Which of 10 lithium-doped crystals has a change in volume per atom of -1.272 %, within 0.080 %? Candidates are calculated one at a time with PET-OMat-S+D3(BJ) in UPET. From earlier calculations, the candidates have the following values of distance to the site's neighbours:

| candidate | crystal structure | defect | mean distance to neighbours (Å) |
|---|---|---|---|
| Ge | diamond | Li-doped, cell of 32 atoms | 2.413 |
| MgZn5Te3S3 | Pm | Li-doped, cell of 24 atoms | 2.511 |
| SiC | zinc blende | Li-doped, cell of 54 atoms | 2.055 |
| BeO | P4_2/mnm | Li-doped, cell of 32 atoms | 1.829 |
| NaBr | rock salt | Li-doped, cell of 32 atoms | 2.833 |
| NaMgSb | P4/nmm | Li-doped, cell of 24 atoms | 3.156 |
| WSe2 | P6_3/mmc | Li-doped, cell of 54 atoms | 2.559 |
| MgS | P6_3mc | Li-doped, cell of 48 atoms | 2.401 |
| NaLaO2 | R-3m | Li-doped, cell of 28 atoms | 2.525 |
| Zn2SeS | R3m | Li-doped, cell of 28 atoms | 2.419 |

In earlier results on lithium-doped crystals, distances to the site's neighbours and changes in volume per atom mostly move in opposite directions, a larger distance to the site's neighbours going with a smaller change in volume per atom. The search relies on this. Starting with Li-doped NaLaO2, the result is -0.974 %. Since the value is too high, the next candidate is Li-doped WSe2, whose distance to the site's neighbours is larger (2.559 Å). Result: -0.076 %. Against the rule of thumb, Li-doped WSe2 moved the result away from the target. Distance to the site's neighbours alone does not decide, and the search goes on. To lower the result, Li-doped NaBr is tried, with a larger distance to the site's neighbours of 2.833 Å. It gives -1.318 %. The target is met by Li-doped NaBr with -1.318 %, after three runs.